We search 12 crystals with the antifluorite structure for a band gap of 4.3 eV within 0.1 eV, calculating each candidate separately with HSE06@PBE in GPAW 26.7.0. The crystal structures come from an earlier relaxation with PBE. The mean atomic mass is available in advance for every candidate and appears in the table below.

| candidate | mean atomic mass (u) |
|---|---|
| Na2Se | 42 |
| Li2Se | 31 |
| Na2O | 21 |
| K2Te | 69 |
| Rb2Se | 83 |
| Li2O | 10 |
| Na2Te | 58 |
| K2S | 37 |
| Na2S | 26 |
| K2Se | 52 |
| Rb2S | 68 |
| Li2Te | 47 |

This trend holds for crystals with the antifluorite structure in earlier results: as the mean atomic mass gets higher, the band gap mostly gets smaller. It guides which candidate comes next.

For K2Se, the first candidate, the calculation yields 2.9 eV. That is too low, so the next candidate has a lower mean atomic mass: Na2O, at 21 u. It gives 3.4 eV. The result falls short of the target. We pick Li2O, with a lower mean atomic mass of 10 u, and obtain 6.6 eV. The search ends without a match. The results so far and the rule that guides the search indicate that the wanted crystal should have a mean atomic mass between 10 u and 21 u, but no untried candidate falls in that range. The closest result is that of Na2O, at 3.4 eV.